# Target elastic constant C44 among crystals that contain carbon

To identify which of 13 crystals that contain carbon has an elastic constant C44 of 46.95 GPa, within 6.00 GPa, candidates are calculated singly with PET-OMat-S in UPET.

The table lists the formation energy of the candidates, as obtained in earlier calculations.

| candidate | structure | formation energy (eV/atom) |
|---|---|---|
| Hf8Al2C3N3 | P3m1 | -1.194 |
| HfTi2C2N | I4mm | -1.194 |
| GePb3C2 | I-4m2 | 1.130 |
| Rb4PdPtC4 | P-3m1 | -0.084 |
| Hf4Ti3C3N4 | I4mm | -1.427 |
| Zr3Hf2C5 | R-3m | -0.950 |
| TiCo3C | Pm-3m | -0.192 |
| HfCrCN | R3m | -0.769 |
| Ti4CN2 | I4/mmm | -1.355 |
| Si7Ge4C3 | R3m | 0.316 |
| RbAgC2N2 | R-3 | -0.101 |
| V2GaC | R3m | -0.522 |
| Zr2NbCN2 | I4mm | -1.275 |

Among crystals that contain carbon, those with a higher formation energy have mostly had a lower elastic constant C44 in earlier results, and the search uses this as a guide. The search starts with GePb3C2, which gives 35.36 GPa. This is below the target, so the next candidate has a lower formation energy: Si7Ge4C3, with a formation energy of 0.316 eV/atom. It gives 51.02 GPa. The search ends here, since this crystal meets the target within the tolerance.